Finding the right pressure for the band gap of AlBN2 (P3m1)

Our aim was to tune the pressure until the band gap of AlBN2 (P3m1) came within 0.006 eV of 3.940 eV. All runs were done in VASP with AM05. Only the settings 0, 4, 8 and 16 GPa were possible for the runs.

The run at 0 GPa comes out at 4.058 eV. The value from the first run, at the extreme setting, was too high. With only one direction left to go, we moved on to 8 GPa. This run gave 3.999 eV.

Drawing a straight line through the last two results puts the target near 16.0 GPa, so we ran the closest available setting, 16 GPa, and got 3.937 eV. That is within the tolerance, so the search stops here.